The strain normal to the plane of Ga2InSb3 (Imm2) and the biaxial strain in the (001) plane needed to reach a given value

Our aim is to find the biaxial strain in the (001) plane at which Ga2InSb3 (Imm2) has a strain normal to the plane of 1.98 %, within 0.20 %. To this end we carry out a series of PET-MAD-S 1.6 calculations in UPET 0.3.1. The calculations, however, can be carried out only at -2, -1, +1 and +2 %, so any answer has to come from among these settings.

The first run, at -1 %, gives 0.98 %.

We know that a crystal that is stretched in a plane usually gets thinner across it. With the current value too low, this points us toward -2 %, and the run there gives 1.97 %. That falls within the tolerance, so no further runs are needed, and the search is complete after two runs.